Search over pressure for a wanted lattice parameter a of GaCuSeO (R3m)

At which pressure would the lattice parameter a of GaCuSeO (R3m) come to 3.5028 Å, within 0.0050 Å? This was determined by MACE-MPA-0 calculations in MACE. Runs were possible only at the following settings: 0, 1.5, 3 and 6 GPa.

Starting at 0 GPa, the calculated value was 3.6095 Å.

The current value was too high, and pressure usually shortens the lattice parameters. Accordingly, 1.5 GPa was chosen as the next setting. Its run gave 3.5798 Å.

From the last two runs, a linear estimate placed the target near 5.4 GPa. The nearest available setting, 6 GPa, gave 3.4999 Å.

The target was reached at 6 GPa, with 3.4999 Å, after three runs.